Problem: find the biaxial strain in the (111) plane for which the Fermi velocity of ScS (rock salt) equals 7.39 ×10⁵ m/s within a tolerance of 0.01 ×10⁵ m/s. Calculations use PBE in SIESTA 5.4.2. The geometries used here come from an earlier relaxation with PBEsol. Consider only 0, +1, +2 and +3 %, since runs at any other setting are not possible here.

At 0 %, the calculation yields 7.61 ×10⁵ m/s. The first value is too high, and it was obtained at an end of the range. Only one direction is left. Setting +1 % gives 7.50 ×10⁵ m/s.

From the last two runs, a linear estimate gives +2.0 %. The run at the nearest setting, +2 %, yields 7.42 ×10⁵ m/s. Right direction, too small a step. At +3 % the calculation gives 7.39 ×10⁵ m/s. Since this agrees with the target 7.39 ×10⁵ m/s within the tolerance, the search stops here.

All runs are tabulated below in the order performed.

```
strain (%)  mean Fermi velocity (×10⁵ m/s)
0                                     7.61
1                                     7.50
2                                     7.42
3                                     7.39
```